Exercise: which of 12 crystals that contain aluminium has a band gap of 3.35 eV, within 0.20 eV? The band gap is calculated with revPBE in FLEUR, one candidate at a time. The atomic positions and cells had already been relaxed with LDA. The mean atomic mass is known in advance for each crystal. Here are the values.

| candidate | mean atomic mass (u) |
|---|---|
| Al4Ni (C2/m) | 33.32 |
| InAlN2 (P3m1) | 42.45 |
| GaAlAs2 (P-4m2) | 61.64 |
| GaAlN2 (P3m1) | 31.18 |
| YScAl2N4 (P2/m) | 30.48 |
| AlBN2 (P3m1) | 16.45 |
| Al2Ru (antifluorite) | 51.68 |
| Al2SbAs (Pmn2_1) | 62.66 |
| AlB2N3 (P6_3mc) | 15.10 |
| Al2AsP (Pmn2_1) | 39.96 |
| TiAl2 (I4_1/amd) | 33.94 |
| ScAlN2 (P3m1) | 24.99 |

Among crystals that contain aluminium, a higher mean atomic mass mostly goes with a smaller band gap. This is known from earlier results, and it guides our choice. First we calculate GaAlN2. This gives 3.11 eV. Too low. We move to a lower mean atomic mass and choose ScAlN2 (24.99 u). This gives 3.39 eV. This is the crystal sought. We found it after two runs.